For BN (P6_3/mmc), we search for the pressure that yields a band gap of 4.17 eV, allowing a deviation of 0.02 eV. Each trial is a calculation with PBEsol in the unnamed plane-wave code. The calculations, however, can only be carried out at -1, 0, 0.7, 1.5, 3, 7.5 and 10 GPa, and at no other settings.

Starting at 0 GPa, we obtain 4.08 eV.

This is too low, and a single run does not tell us which way to move, so a second run is made at 3 GPa. It gives 3.98 eV.

Drawing a straight line through the two latest results, we expect the target near -2.70 GPa. We therefore run at -1 GPa, the closest setting available, and obtain 4.16 eV.

That is within the tolerance around the target of 4.17 eV, which brings the search to an end.